Searching crystals that contain lithium for a target band gap

This search goes through 9 crystals that contain lithium looking for a band gap of 0.9 eV, within 0.2 eV. We run LDA in GPAW 26.7.0 on one candidate at a time. All geometries come from an earlier relaxation with PBEsol.

For guidance we have the mean atomic mass of all candidates, as follows:

```
candidate     structure  mean atomic mass (u)
LiGaSiO4           C2/m                  24.1
Li4Mg2SiGeO8         Pm                  19.1
LiAg2Sn         Heusler                  85.3
LiInTe2            P3m1                  94.2
Li3PO4           Pmn2_1                  14.5
LiAg2BN2         I4/mmm                  43.6
Li8S3O            Pm-3m                  14.0
LiCoO2             R-3m                  24.5
CsLiNb2O6           R32                  42.2
```

Among crystals that contain lithium, a higher mean atomic mass has mostly gone with a smaller band gap in earlier results, so that is our guide here.

First up is Li3PO4, with a band gap of 6.0 eV. Too high. Going to a higher mean atomic mass, we tried LiAg2Sn (85.3 u) and got 0.0 eV. The result is below the target, so the next pick has a lower mean atomic mass. That is LiAg2BN2, with 43.6 u, and it gives 0.0 eV. The value is too low, so we went for LiCoO2, which has a lower mean atomic mass of 24.5 u. It gives 0.9 eV. With that, we have found the crystal we wanted, and no further candidates need checking.